**Going through crystals of space group R3 that contain oxygen to match a volume per atom**

Which of 12 crystals of space group R3 that contain oxygen has a volume per atom of 12.0 Å³, within 0.1 Å³? To find out, we run SevenNet-l3i5 calculations in SevenNet, one candidate per run.

The table gives the mean atomic mass for all the candidates, known beforehand.

| candidate | mean atomic mass (u) |
|---|---|
| ScTiGa2O6 | 33 |
| Mg2HfGeO6 | 40 |
| LuAlIn2O6 | 53 |
| ZnCdSn2O6 | 51 |
| FeRuBi2O6 | 67 |
| ZrZn2GeO6 | 39 |
| Ti3AlO6 | 27 |
| ScRuBi2O6 | 66 |
| HfZn2GeO6 | 48 |
| TiZn2GeO6 | 35 |
| Ti3GaO6 | 31 |
| Ti3InO6 | 35 |

So for crystals of space group R3 that contain oxygen, earlier results say the mean atomic mass and the volume per atom mostly rise together. A higher mean atomic mass tends to mean a larger volume per atom, and we pick on that basis.

First up is Ti3AlO6, at 10.1 Å³. This undershoots. The search turns to LuAlIn2O6, whose mean atomic mass is higher at 53 u. The result is 12.0 Å³. This is the crystal that meets 12.0 Å³, and we stop.